For ZnSiAs2 (I-42d), the density depends on the pressure. This search finds the pressure that gives a density of 4.867 g/cm³, within 0.006 g/cm³. The calculations are done with PBEsol+D3 in GPAW. Only the settings 0, 0.5, 1, 1.5 and 2 GPa are available for runs.

The first run is at 2 GPa. It gives 4.950 g/cm³. The current value is too high. It is known that pressure raises the density. The search therefore moves to 1 GPa, which gives 4.894 g/cm³.

Fitting a straight line to the last two runs gives an estimate of 0.52 GPa. The run is made at 0.5 GPa, the nearest available setting. The result is 4.865 g/cm³. The result is close enough to the target. The search finishes after three runs.